I looked for a crystal among 13 crystals of space group I4/m with a shear modulus of 45 GPa, within 3 GPa, calculating the shear modulus for one candidate at a time with PET-OMat-S in UPET.

Earlier calculations provide the volume per atom for each candidate, as listed in the following table.

```
candidate     volume per atom (Å³)
VPt4                        15.048
Sc4InN5                     11.828
Nb5S4                       17.529
Zr5CN4                      12.325
Pt4W                        15.526
Hf5Se4                      21.309
MnCrFe8Si2B4                 9.766
Zr4HfN5                     12.041
HfV4N5                       9.565
Pt4Mo                       15.458
Fe4Ni                       11.570
Nb4CN4                      11.807
YSc4N5                      12.201
```

To choose among the candidates, I relied on earlier results for crystals of space group I4/m: in these, the shear modulus is mostly lower where the volume per atom is larger.

For the first candidate, Pt4W, the calculation gives 96 GPa. Because this is too high, I picked Hf5Se4 next, with a larger volume per atom (21.309 Å³). The calculation yields 47 GPa. That is within the tolerance of the target, and I stopped the search at this crystal.